# Finding a wanted degree of spin polarisation near the Fermi level among crystals that contain molybdenum

Among 8 crystals that contain molybdenum, I searched for one with a degree of spin polarisation near the Fermi level of 34 %, within 1 %. The calculations used LDA in GPAW 26.7.0, one candidate per run. The candidates and their known mean atomic mass:

| candidate | structure | mean atomic mass (u) |
|---|---|---|
| MoSnO4 | Cmmm | 46 |
| MnMo | Cmmm | 75 |
| CoMo | CsCl type | 77 |
| AlCo6Mo | P4/mmm | 60 |
| TaCo4Ni2Mo | Amm2 | 79 |
| Sr2CrMoO6 | P4/mmm | 42 |
| MnMoO4 | Cmmm | 36 |
| CsMoF3 | cubic perovskite | 57 |

Earlier results for crystals that contain molybdenum show that those with a higher mean atomic mass mostly have a lower degree of spin polarisation near the Fermi level. I used that to choose among the candidates.

I started with CsMoF3, which gives 56 %. The value is too high. Next came TaCo4Ni2Mo, with a higher mean atomic mass of 79 u. That gives 26 %. The last two results, on a straight line, reach the target at a mean atomic mass near 73 u. Among the candidates left, MnMo is nearest with 75 u. It comes out at 38 %. From the last two runs, a linear estimate gives a mean atomic mass of roughly 76 u. CoMo has 77 u, the nearest of those left. The result is 34 %. That settles it, after four runs in total.